The task is to find the biaxial strain in the (0001) plane that gives GaInO3 (P6_3/mmc) a minimum direct gap of 1.592 eV, to within 0.010 eV. The minimum direct gap is calculated with PBE in VASP 6.6.1. Calculations can be run only at the settings -1.6, -0.8, 0, +0.8 and +1.6 %.

A first calculation at 0 % gives 1.522 eV. This is too low. One run does not show which way to go, so a second run follows at +1.6 %. It gives 1.403 eV. A linear estimate from the last two runs puts the target near -0.94 %. We run at -0.8 %, the closest available setting, and obtain 1.589 eV. With this result the target is met within the tolerance. In total the search took three runs.